## Matching a required Debye temperature across crystals of space group P4/mmm that contain iridium

Among 11 crystals of space group P4/mmm that contain iridium, the crystal with a Debye temperature of 220.5 K, within 7.0 K, was searched for by calculating candidates individually with PBEsol in GPAW. Below, the candidates are listed together with their previously known mean atomic mass.

```
candidate  mean atomic mass (u)
NiIr                        125
Al2CuIr                      77
NbRhIr2                     145
Al3Co2Ir                     65
TaIr                        187
AlGaIr2                     120
Ta2IrW                      184
TaCuIr2                     157
CoIr                        126
Hg2Ir                       198
TiAl5Ir                      54
```

For crystals of space group P4/mmm that contain iridium, previous calculations indicate that those with a higher mean atomic mass mostly have a lower Debye temperature, and the next candidate was chosen on this basis. Al2CuIr was calculated first, with a Debye temperature of 406.2 K. The result lies above the target. The next candidate, Ta2IrW, has a higher mean atomic mass (184 u) and gave 292.7 K. Since the value was too high, Hg2Ir was calculated next, its mean atomic mass of 198 u being higher. The result was 223.6 K. As the value lies within the tolerance, this is the crystal sought, found after three runs.